Calculations with PBE+D2 in Quantum ESPRESSO 7.5 are used to find the number of layers at which the band gap of MoS2 (P6_3/mmc) comes to 0.895 eV, within 0.050 eV. These calculations start from structures that had already been relaxed with PBE+D3(BJ). The available runs cover 1, 2, 3 and 5 layers and nothing in between.

At 3 layers, the first calculation yields 1.005 eV. The result lies above the target, and one run cannot tell whether to raise or lower the setting. A second run at 1 layer probes this and gives 1.786 eV.

That was the wrong direction, so the next run is at 5 layers, on the other side. It gives 0.870 eV. This result falls inside the tolerance, and the search stops here.

The table below lists every run described above, in the order in which it was made.

| layers | band gap (eV) |
|---|---|
| 3 | 1.005 |
| 1 | 1.786 |
| 5 | 0.870 |